**Screening crystals of three elements for a target formation energy**

The aim is to find, among 11 crystals of three elements, a crystal whose formation energy is -1.455 eV/atom to within 0.100 eV/atom. Candidates are calculated one after another using SevenNet-0+D3(BJ) in SevenNet.

Values of the volume per atom, known from earlier calculations, are listed for all candidates below.

```
candidate                 volume per atom (Å³)
Li8SnO6 (R-3)                            8.648
KNbO3 (cubic perovskite)                13.145
Ca2NCl (P-3m1)                          18.770
Al2BP3 (Pm)                             17.049
GeSnO4 (P6_3mc)                         25.027
Zn2GeO4 (I-42d)                         12.330
Zn5CdS6 (Amm2)                          21.752
BaTiO3 (Amm2)                           13.133
LiBiO2 (P-6m2)                          15.469
LaLuO3 (P3m1)                           14.409
GaInTe2 (R3m)                           32.620
```

Earlier results for crystals of three elements show that those with a larger volume per atom mostly also have a higher formation energy. This relation guides the choice of the next candidate. Al2BP3 is calculated first. Its formation energy is -0.341 eV/atom. Since the value exceeds the target, the next candidate has a smaller volume per atom. This is Li8SnO6 (8.648 Å³), which yields -2.017 eV/atom. A linear estimate places the target at a volume per atom of about 11.465 Å³. The closest remaining choice, Zn2GeO4 with 12.330 Å³, returns -1.620 eV/atom. A straight line through the last two results puts the target at a volume per atom of about 13.860 Å³. Of the remaining candidates, LaLuO3 comes closest (14.409 Å³), and it gives -3.601 eV/atom. Against expectation, LaLuO3 gives a value further from the target. Volume per atom evidently does not decide the outcome alone, and the search proceeds. Since the value falls short of the target, the next candidate has a larger volume per atom. This is LiBiO2 (15.469 Å³), which yields -1.463 eV/atom. This crystal therefore meets the requirement, and the search concludes after five runs.